TiNbMoSi6 (P2): finding the biaxial strain in the (001) plane that gives a chosen density

I looked for the biaxial strain in the (001) plane at which TiNbMoSi6 (P2) has a density of 5.518 g/cm³, allowing 0.010 g/cm³ either way, and used PET-OMAD-S in UPET for every run. The available settings are -1.2, 0, +1.2 and +2.4 %. No runs are possible between or beyond these values.

I started at 0 %, which gave 5.424 g/cm³. At this point the result was too low. It is known that stretching a crystal usually lowers its density, and that told me which side to search on. The next setting was −1.2 %, with a result of 5.522 g/cm³. Since this lies within the tolerance, no further runs were needed. The search took two runs in total. Exactly 5.518 g/cm³ would be reached at about −1.15 %, by interpolation between the runs.